Using PBE in VASP 6.6.1, we search for the share of In replaced by Ga that brings the lattice parameter a of In5Sb2As3 (Cm) to 14.1436 Å, accepting any result within 0.0500 Å. The available settings are 0, 20, 60, 80 and 100 %, and any answer must come from this list.

At 100 %, the starting point, the result is 13.8995 Å. The first run already used the setting at the end of the range, and its value came out too low. Only settings on one side remain, so the next run used 60 %, which gave 14.3221 Å. Taking a straight line through the last two runs, we expect the target near 77 %. The run at 80 %, the nearest setting available, gives 14.1316 Å. That meets the target of 14.1436 Å within the tolerance, which ends the search after three runs.